Selection of a crystal by density from crystals that contain tantalum

This search looked for a density of 13.3 g/cm³, within 0.2 g/cm³, among 15 crystals that contain tantalum. The density was computed candidate by candidate with PBE in CP2K 2026.2. For all candidates, the mean atomic mass was known beforehand:

| candidate | structure | mean atomic mass (u) |
|---|---|---|
| Sr2TaInO6 | C2/m | 56.70 |
| TaSe4 | P4/mcc | 99.37 |
| TaNbO4 | Pmn2_1 | 56.31 |
| Zr2TaVSi4 | Pmm2 | 65.83 |
| TaWMoP3 | Amm2 | 92.28 |
| Ba2TaBiO6 | Fm-3m | 76.06 |
| TaVS5 | I4mm | 56.03 |
| Y3TaO7 | Cmme | 50.88 |
| TaVCN | P3m1 | 64.48 |
| Ta2WSi6 | C222 | 79.36 |
| TiTaN2 | Imm2 | 64.21 |
| TaN | zinc blende | 97.48 |
| Ta2CdMo | Heusler | 142.56 |
| TaCo2Mo | Cmmm | 98.69 |
| TaNbC2 | C2/m | 74.47 |

The search drew on earlier results for crystals that contain tantalum, in which a higher mean atomic mass mostly coincided with a higher density.

The first candidate was TaVS5, with a calculated density of 2.9 g/cm³. The result lay below the target. The next candidate, TaSe4, had a higher mean atomic mass (99.37 u) and gave 7.0 g/cm³. Below target, so the search moved to a higher mean atomic mass: Ta2CdMo (142.56 u) gave 13.2 g/cm³. With this result inside the tolerance, the crystal was identified and no further candidates were examined. The search used three runs.